For LiO (P6_3/mmc), we look for the biaxial strain in the (11-20) plane that gives a mean nearest-neighbour distance of 1.7916 Å within 0.0006 Å. Each run is a calculation with PET-OMat-S+D3(BJ) in UPET. Runs are available at -1, 0, +1 and +2 % and at no other settings.

Starting at 0 %, the value comes out as 1.7864 Å.

It is known that stretching a crystal usually moves its atoms apart. With the present value too low, the search therefore continues with +1 %, and the result is 1.7899 Å.

The result approached the target but did not reach it. The next run, at +2 %, gives 1.7929 Å.

The search ends without a setting that meets the tolerance. Between the neighbouring settings +1 % and +2 % the result passes the target of 1.7916 Å, yet both results lie outside the tolerance. The best available is +2 %, which gives 1.7929 Å, and a straight-line estimate puts the target at about +1.6 %.